Question: at which pressure does the band gap of LaAgSeO (I4_1md) come to 0.443 eV, within 0.008 eV? I answer it with PBEsol calculations in CP2K 2026.2. My choice is limited to 0, 2, 4 and 6 GPa.

I begin with 0 GPa and get 0.543 eV. I started at one end of the available settings and the value was too high. Every remaining setting lies on one side. With 4 GPa the value is 0.445 eV. That meets the target of 0.443 eV, and I end the search.